### Finding the strain along [1-100] under uniaxial stress that gives InSb (wurtzite) the wanted volume per atom

Which strain along [1-100] under uniaxial stress gives InSb (wurtzite) a volume per atom of 35.132 Å³, within 0.030 Å³? Calculations with r2SCAN in VASP settle this. Only -1.5, -0.75, 0, +0.75 and +1.5 % are available as settings for the runs.

The first run, at +0.75 %, gives 35.379 Å³.
The current value is too high. Physics tells us that stretching a crystal usually gives it more volume. On that basis we pick 0 % next and get 35.237 Å³.
A straight line through the last two points meets the target at roughly -0.55 %. At -0.75 %, the nearest setting, we get 35.116 Å³.
That is within the tolerance, so no further runs are needed.